At what biaxial strain in the (001) plane is the in-plane stress of GaAlAs2 (P-4m2) equal to 1.7 GPa, within 0.2 GPa? PET-OMat-S calculations in UPET 0.3.1 give the answer. The search is limited to -1.6, -0.8, +0.8 and +1.6 %, as runs at other settings are not possible.

At +0.8 % the result is 0.8 GPa. The value so far is too low. Since more stretching needs more tensile stress, the next setting is +1.6 %. It gives 1.6 GPa. This is within the tolerance of the target, so the search ends.